### Screening of crystals that contain nitrogen by maximum zone-centre phonon frequency without LO shift

Which of 12 crystals that contain nitrogen has a maximum zone-centre phonon frequency without LO shift of 1338.5 cm⁻¹, within 100.0 cm⁻¹? The maximum zone-centre phonon frequency without LO shift is calculated with r2SCAN+D3(BJ) in VASP, one candidate at a time.

The table below lists the mean nearest-neighbour distance for each candidate, as obtained in earlier calculations.

```
candidate    structure  mean nearest-neighbour distance (Å)
CuN2          fluorite                                 2.05
AlBAsN           P-6m2                                 1.87
H5C5N3O            P-1                                 1.15
Al4PN3           P-43m                                 1.98
B2PN             P-6m2                                 1.68
Au2C2SN2O           Pm                                 1.45
H4C4NO            C2/c                                 1.12
AgNO2             Imm2                                 1.51
H4C9N2O           C2/m                                 1.20
H4CSN2            Pnma                                 1.14
InN        zinc blende                                 2.16
AgCNO             Cmcm                                 1.44
```

Earlier results for crystals that contain nitrogen show that those with a larger mean nearest-neighbour distance mostly have a lower maximum zone-centre phonon frequency without LO shift. This trend, which holds for crystals that contain nitrogen, was used to guide the choice. First run, H4C4NO: maximum zone-centre phonon frequency without LO shift 3201.5 cm⁻¹. Too high. Next is B2PN, whose mean nearest-neighbour distance is larger (1.68 Å). Result: 1367.5 cm⁻¹. With this result the search ends, since this crystal is the one being looked for.